At what pressure does the mean nearest-neighbour distance of Li2Sn2C3 (R3m) come to 2.159 Å, within 0.002 Å? Calculations with PBE+D3 in CP2K 2026.2 answer this. The available settings are limited to 0, 2, 4 and 6 GPa.

Starting at 4 GPa, the result is 2.144 Å. Our current value is too low, and pressure usually brings the atoms closer together. The search therefore moves to 0 GPa, which gives 2.176 Å. From a straight line through the previous two runs, the estimate is about 2.1 GPa. The next run is at 2 GPa, as near to it as we can get, giving 2.159 Å. This is close enough to the target, and no further runs are needed.